### Finding the biaxial strain in the (001) plane at which ZrHf3O8 (P-42m) reaches a given minimum direct gap

The task is to find the biaxial strain in the (001) plane that brings the minimum direct gap of ZrHf3O8 (P-42m) to 6.07 eV, within 0.02 eV. Each run is a calculation with HSE06@PBE in GPAW. The crystal structures had been relaxed beforehand with PBEsol. The choice of setting is limited. A run can be made at -1, 0, +1 and +2 % only.

The first run, at 0 %, gives 6.50 eV.

The value is above the target. The direction to move is not yet known, so we try +2 %. The result is 6.07 eV. The result is close enough to 6.07 eV. The search is complete after two runs.